Target: a band gap of 1.946 eV, give or take 0.070 eV. Candidates: 11 crystals of space group Cc. Method: PBEsol in GPAW 26.7.0, one crystal per run. For each candidate we already have the mean atomic mass:

```
candidate    mean atomic mass (u)
In2Ag2GeS6                     65
MgZn3Hg2Se6                    91
MgSiS3                         30
Ga4BiSb3                      107
Cs4SnTeS3                      97
AlGa2Sb3                       89
AlCuSeS                        50
Cu2SiSe3                       65
ScAlAsP                        44
AlTlAsP                        84
Zr2N2O                         45
```

In earlier results for crystals of space group Cc, mean atomic mass and band gap mostly move in opposite directions: a higher mean atomic mass, a smaller band gap. That tells us where to look.

We start with Ga4BiSb3, which gives 0.000 eV. Below target. Next is Zr2N2O, with a lower mean atomic mass of 45 u. Result: 1.980 eV. This is the crystal that was sought, with a value matching 1.946 eV.